Among 8 crystals that contain caesium, the aim was an effective electron mass of 0.58 mₑ to within 0.01 mₑ. Each candidate was calculated in turn with r2SCAN in VASP.

From earlier calculations, the candidates had the following values of band gap:

| candidate | structure | band gap (eV) |
|---|---|---|
| CsCaI3 | Cmcm | 3.97 |
| CsNaGe2Br6 | Pm | 3.35 |
| CsTlICl | P4mm | 3.07 |
| Cs2NbSbO6 | Fm-3m | 1.76 |
| Cs3As | Fm-3m | 1.22 |
| CsPbI2Br | P4/mmm | 1.75 |
| CsK3P2O6F2 | Pmn2_1 | 5.12 |
| Cs8TeSeS2 | C2/m | 2.18 |

In earlier results for crystals that contain caesium, the effective electron mass was mostly larger when the band gap was larger. The candidates were chosen with this in mind.

For the first candidate, Cs8TeSeS2, the effective electron mass came out as 0.35 mₑ. Since the result was too low, we chose CsCaI3, with a larger band gap of 3.97 eV. It gave 0.66 mₑ. From a straight line through the two latest results, the target lay near a band gap of 3.51 eV. We took CsNaGe2Br6, at 3.35 eV, and obtained 0.58 mₑ. It met the target of 0.58 mₑ, so no further crystals were examined.